### Reaching a wanted density in AlCoNi (P3m1): a scan of the biaxial strain in the (10-10) plane

The question here is which biaxial strain in the (10-10) plane brings the density of AlCoNi (P3m1) to 6.853 g/cm³ within 0.010 g/cm³. It is answered with EAM calculations in LAMMPS. The choice is limited to -2.25, -1.5, -0.75 and 0 %, because runs were possible only at these settings.

At −1.5 %, the first calculation gives 6.943 g/cm³.

Up to this point the value was too high. It is known that stretching a crystal usually lowers its density, so the search moved to 0 % and obtained 6.827 g/cm³.

Between −1.5 % and 0 % the result passes the target, and a run at −0.75 % within this range gives 6.883 g/cm³.

No available setting meets the target. The results for −0.75 % and 0 % enclose 6.853 g/cm³, yet both lie outside the tolerance. Of these, 0 % comes closest with 6.827 g/cm³. Interpolating in a straight line gives about −0.35 % for the setting that would match.